The task is to find the pressure for which the volume per atom of LiH (rock salt) equals 6.482 Å³, allowing 0.100 Å³. Runs are done with r2SCAN+D3(BJ) in GPAW. We are restricted to 0, 5, 10 and 20 GPa. Any other setting cannot be run.

The first calculation, at 0 GPa, comes out at 7.801 Å³. The result is too high, and pressure lowers the volume per atom. Moved to 10 GPa accordingly, which gives 6.434 Å³.

That meets the target of 6.482 Å³ within tolerance. No further runs needed. For exactly 6.482 Å³, interpolation between the runs gives a setting of about 9.65 GPa.